**A search of crystals that contain lutetium for a specified band gap**

This section identifies a crystal among 11 crystals that contain lutetium whose band gap equals 2.796 eV within 0.200 eV. Each candidate is calculated in turn with r2SCAN in VASP 6.6.1. All calculations use structures that we first relax with PBEsol. For every candidate, the mean atomic mass is already known and appears in the table below.

```
candidate     structure  mean atomic mass (u)
LuNbO4            P-4m2                  55.3
LaLuAl2O6         Fm-3m                  46.4
LuMn2Sb2          P-3m1                 105.7
Lu2YScO6         P4/mmm                  58.0
LuOF               R-3m                  70.0
Lu2VPO8           I-4m2                  46.7
LuAl2BiO6        P4/mmm                  53.4
Lu2GaInO6         P-6m2                  63.0
LaLuAl2O6           R32                  46.4
LuNbO4             P2_1                  55.3
LuHgSn     half-Heusler                 164.8
```

The choice of candidates follows a trend seen in earlier results for crystals that contain lutetium. In these, a higher mean atomic mass usually comes with a smaller band gap.

Our first calculation, for LuMn2Sb2, gives 0.000 eV. To bring the value up, we move to Lu2VPO8, which has a lower mean atomic mass (46.7 u). Its result is 3.428 eV. A straight line through the last two results puts the target at a mean atomic mass of about 57.6 u. Of the remaining candidates, Lu2YScO6 comes closest (58.0 u) and gives 0.872 eV. Since the result is too low, the next candidate has a lower mean atomic mass. LuAl2BiO6 (53.4 u) gives 2.963 eV. This crystal is therefore the one we look for, and the search ends.